# Search among crystals of space group P-4m2 that contain sulfur for a target formation energy

To identify which of 9 crystals of space group P-4m2 that contain sulfur reaches a formation energy of −0.252 eV/atom, within 0.020 eV/atom, the candidates are calculated in turn with PBEsol in VASP. For every candidate, the mean atomic mass is already available, as listed below.

| candidate | mean atomic mass (u) |
|---|---|
| AlAgS2 | 50 |
| Cu2SO | 44 |
| Zn6SeS5 | 53 |
| HfSn3S8 | 66 |
| Cd6SeS5 | 76 |
| BeCuS2 | 34 |
| HgPbS2 | 118 |
| Hg6SeS5 | 120 |
| Zn3HgS4 | 66 |

Earlier results for crystals of space group P-4m2 that contain sulfur indicate that a higher mean atomic mass mostly comes with a higher formation energy, and the candidates are chosen with this in mind. AlAgS2 is calculated first and yields −0.728 eV/atom. The result falls short of the target, and a candidate with a higher mean atomic mass is therefore chosen, namely HgPbS2 (118 u). It yields −0.201 eV/atom. The result exceeds the target, and a candidate with a lower mean atomic mass is therefore chosen, namely Cd6SeS5 (76 u). It yields −0.606 eV/atom. The search ends without a match. The mean atomic mass of the wanted crystal is placed between 76 u and 118 u by the results so far and by the rule that guided the search. None of the candidates not yet tried lies in that range. Closest was HgPbS2, at −0.201 eV/atom.